The question for HgSe (zinc blende) is at which share of Hg replaced by Cd its lattice parameter a reaches 6.059 Å, within 0.002 Å. We answer it with Stillinger-Weber calculations in LAMMPS 22 Jul 2025. The calculations can be done at 0, 25, 50, 75 and 100 % and at no other settings.

The search begins at 25 %, with a result of 6.075 Å. Too high, and with one run we do not know in which direction to change the setting. The second run, at 75 %, gives 6.059 Å. The value is within the tolerance, and we stopped the search at this point, after two runs in total.